## Selecting from crystals with the antifluorite structure for a required Fermi velocity

The aim is to find which of 12 crystals with the antifluorite structure has a Fermi velocity of 10.6 ×10⁵ m/s to within 0.2 ×10⁵ m/s. Candidates are taken one at a time and calculated with PBEsol in Quantum ESPRESSO.

From earlier calculations, the mean nearest-neighbour distance of each candidate is already known. The values are listed below.

| candidate | mean nearest-neighbour distance (Å) |
|---|---|
| Ru2P | 2.3760 |
| Ir2P | 2.3957 |
| Ni2Si | 2.2752 |
| Cu2Ge | 2.4181 |
| Ga2Pd | 2.5530 |
| Al2Pd | 2.5488 |
| Ir2N | 2.2970 |
| Al2Cu | 2.4760 |
| Mg2Sb | 2.9655 |
| Ga2Au | 2.6321 |
| Al2Ni | 2.4378 |
| Al2Rh | 2.5195 |

Among crystals with the antifluorite structure, a larger mean nearest-neighbour distance mostly goes with a higher Fermi velocity, according to earlier results. This guided which candidate to try next. For Ir2N, the first candidate, the calculated Fermi velocity is 5.5 ×10⁵ m/s. Too low, so we move to a larger mean nearest-neighbour distance. The candidate Ga2Pd has 2.5530 Å and gives 11.0 ×10⁵ m/s. The next candidate is chosen with a straight line through the last two results, which meets the target at a mean nearest-neighbour distance of about 2.5344 Å. This is closest to Al2Pd (2.5488 Å), which gives 10.7 ×10⁵ m/s. That matches the target of 10.6 ×10⁵ m/s, and the search stops after three runs.